**Selection of a crystal with a chosen band gap from crystals that contain selenium**

The search concerns 10 crystals that contain selenium. The aim is to find one with a band gap of 1.3 eV ± 0.1 eV, calculating the candidates one at a time with HSE06+D3 in VASP. The volume per atom of each candidate is known from earlier calculations and is listed below.

| candidate | structure | volume per atom (Å³) |
|---|---|---|
| As2Se3 | Pnma | 24.7 |
| H4SeCN2 | P2_12_12 | 12.0 |
| WMoSe4 | P-6m2 | 20.2 |
| Zr3SeS5 | R3 | 23.7 |
| Al2Cd2Se5 | P-3m1 | 24.5 |
| Zr3Se5S | R3 | 25.5 |
| P4Se3S3 | P2_1 | 25.5 |
| Sb3As5Se12 | Pm | 26.0 |
| In2TeSe | Cm | 33.4 |
| WSeS | P-3m1 | 19.1 |

In earlier results for crystals that contain selenium, the volume per atom and the band gap mostly move in opposite directions: a larger volume per atom comes with a smaller band gap. The search uses this.

Starting with WSeS, the result is 1.5 eV. A value above the target calls for a larger volume per atom. The choice is WMoSe4, whose volume per atom is 20.2 Å³, and its result is 1.5 eV. This is too high, so a crystal with a larger volume per atom is next: Zr3SeS5, with 23.7 Å³. It gives 1.7 eV. Zr3SeS5 does not follow the expected trend, since its result lies further from the target. The volume per atom is not the only influence. The search is continued. Since the value is too high, the search moves to a larger volume per atom. Sb3As5Se12, with 26.0 Å³, gives 1.0 eV. By a linear estimate from the last two results, the target corresponds to a volume per atom near 25.0 Å³. As2Se3, with 24.7 Å³, is the closest remaining candidate and gives 1.3 eV. This crystal fulfils the condition. The search ends after five runs.